**BaSr2Ti3O9 (P4/mmm): choosing the biaxial strain in the (001) plane to reach a given density**

At what biaxial strain in the (001) plane does the density of BaSr2Ti3O9 (P4/mmm) come to 5.24 g/cm³, within 0.01 g/cm³? Calculations with PET-OMat-S in UPET 0.3.1 provide the answer. I could run the calculations only at the following settings: -1.6, -0.8, 0, +0.8 and +1.6 %.

My first calculation was made at -1.6 % and gave 5.41 g/cm³. The last result was too high, and because stretching a crystal usually lowers its density, the following run used -0.8 %. It returned 5.35 g/cm³.

From a straight line through the previous two runs, I estimated about +0.67 %. The nearest setting available was +0.8 %, where the value came out as 5.24 g/cm³. With this value inside the tolerance, I ended the search, having made three runs.

The runs described above are listed below in the order in which I carried them out.

```
strain (%)  density (g/cm³)
-1.6                   5.41
-0.8                   5.35
0.8                    5.24
```